## Screening crystals of space group Pmn2_1 that contain silicon for a target density

Which of 9 crystals of space group Pmn2_1 that contain silicon has a density of 6.078 g/cm³, within 0.100 g/cm³? The density is calculated for one candidate at a time with PET-OMat-S in UPET. The following table lists the known mean atomic mass of every candidate.

| candidate | mean atomic mass (u) |
|---|---|
| Co2SiGe | 54.6 |
| ZrRuSi2 | 62.1 |
| Ti2NiPtSi2 | 67.6 |
| Ti2CoNiSi2 | 44.9 |
| Ru2SiGe | 75.7 |
| NiPdSi2 | 55.3 |
| CoIrSi2 | 76.8 |
| PdPtSiGe | 100.6 |
| Zr2SiPb | 104.4 |

Since earlier results for crystals of space group Pmn2_1 that contain silicon show a higher density mostly where the mean atomic mass is higher, the candidates are chosen with this in mind. A first calculation, for Ru2SiGe, yields a density of 8.779 g/cm³. Since the result is too high, the next candidate has a lower mean atomic mass. Ti2CoNiSi2, with 44.9 u, gives 5.690 g/cm³. Next is Co2SiGe, with a mean atomic mass of 54.6 u, closest among the remaining candidates to the estimate of 48.8 u from a straight line through the last two results. It gives 7.260 g/cm³. After three runs, the search ends without a match. The results and the guiding rule place the mean atomic mass of the wanted crystal between 44.9 u and 54.6 u, but no candidate not yet tried lies in that interval. Closest result: Ti2CoNiSi2, with 5.690 g/cm³.